Dependence of the volume per atom of SrSe (rock salt) on share of Sr replaced by Ca

A series of PBEsol calculations with Quantum ESPRESSO 7.5 was used to identify the share of Sr replaced by Ca at which the volume per atom of SrSe (rock salt) comes to 29.767 Å³, within 0.200 Å³. Calculations are available only at the following settings: 0, 25, 75 and 100 %.

At 25 %, the calculation gives 28.701 Å³. As the result lies below the target and a single run does not indicate which way to proceed, we tried 75 %, which gives 26.475 Å³.

From a linear estimate based on the last two runs, the target should be reached near 1 %. The run at 0 %, the nearest available setting, gives 29.726 Å³. This lies within the tolerance of the target value, and the search therefore stops here.